A volume per atom of 23.7 Å³, to within 0.3 Å³, is the aim of a search among 12 crystals that contain niobium. Candidates are calculated one at a time with r2SCAN+D3(BJ) in GPAW 26.7.0. Known values of the mean atomic mass are given for all candidates in the following table.

```
candidate    structure  mean atomic mass (u)
NbW2MoS8          Pmm2                    68
Hf2NbTe6         P-31m                   135
NbSe2         P6_3/mmc                    84
NbSbC2          P6_3mc                    60
NbPt2Te3Se3       P3m1                   123
NbReTe2S2       Pmn2_1                   100
NbPtTe2Se2          Pm                   117
TaNbTe2S2         P3m1                    99
NbCl3O         P-42_1m                    43
NbW3SeS7          P3m1                    79
NbInTe2Se2       P-6m2                   103
TaNbTe2SeS        P3m1                   107
```

Earlier results for crystals that contain niobium indicate that a higher mean atomic mass mostly comes with a larger volume per atom, and the candidates are chosen with this in mind. As the first candidate, NbSe2 is calculated, and its volume per atom comes out as 22.2 Å³. As the value is too low, TaNbTe2S2 is calculated next, its mean atomic mass being higher at 99 u. The result is 23.2 Å³. The last two results, joined by a straight line, suggest a mean atomic mass of about 106 u. Among those left, TaNbTe2SeS (107 u) is closest, and it gives 23.9 Å³. The target value of 23.7 Å³ is reached with this crystal, after three runs in total.